Goal: find, among 14 crystals that contain silicon, a crystal whose longitudinal speed of sound is 4.87 km/s within 0.20 km/s. Calculations use MACE-MPA-0 in MACE, one candidate at a time.

Previous calculations give these volumes per atom for the candidates.

\begin{tabular}{lr}
\hline
candidate & volume per atom (Å³) \\
\hline
Ba2SiGeO6 (P2\_1) & 17.3 \\
Cd2SiGeO6 (P2\_1/c) & 10.1 \\
Ba2Si3 (Imm2) & 30.3 \\
SiGeSn2O8 (P2/m) & 10.7 \\
Ba2Sr2Si5Sn3 (Cm) & 28.2 \\
SiSn (wurtzite) & 27.4 \\
CdSiGeSnO7 (P1) & 12.9 \\
Cs4Na3LiSi2O8 (P1) & 18.6 \\
Ni2Pd3PtSi3 (Amm2) & 13.4 \\
Ru5Si2Ge (P2/m) & 13.4 \\
TaPdSi (P-62m) & 15.0 \\
Si5Sn3 (R3m) & 25.7 \\
Pd3PtSi4 (Amm2) & 14.2 \\
Si13Ge (Cm) & 20.6 \\
\hline
\end{tabular}

Within crystals that contain silicon, earlier results mostly pair a larger volume per atom with a lower longitudinal speed of sound. The selection follows this. First candidate: Si5Sn3, with a longitudinal speed of sound of 5.12 km/s. Too high. Next is SiSn, which has a larger volume per atom (27.4 Å³), giving 4.78 km/s. This is the crystal we were looking for, so the search stops here.